**Share of Bi replaced by Sb as a control parameter for the mean nearest-neighbour distance of InBi (P4/nmm)**

For InBi (P4/nmm), the share of Bi replaced by Sb required to bring the mean nearest-neighbour distance to 3.10 Å, within 0.01 Å, was established by a series of LDA calculations with VASP. Runs can be performed only at the settings 0, 25, 50, 75 and 100 %, and no intermediate values are accessible.

A first run at 50 % gave 3.02 Å.

As the result fell short of the target and one run does not indicate the direction, a second calculation was performed at 25 %, yielding 3.04 Å.

The direction of the last step was correct, but a larger change was needed. At 0 %, a value of 3.10 Å was found.

This result agrees with the target within the tolerance, so that no further runs were required.